**Search over biaxial strain in the (0001) plane for a chosen mean nearest-neighbour distance of La2AlFeO6 (R-3)**

For La2AlFeO6 (R-3), the biaxial strain in the (0001) plane giving a mean nearest-neighbour distance of 2.015 Å, to within 0.001 Å, was sought through a series of calculations with PBEsol in VASP. Only the settings -1, -0.5, 0, +0.5 and +1 % were open to calculation.

A first calculation at +0.5 % yielded 2.011 Å.

The result up to this point was too low. Because stretching a crystal usually moves its atoms apart, the setting was changed to +1 %. This gave 2.016 Å.

The result lay within the tolerance around the target of 2.015 Å, so no further run was made.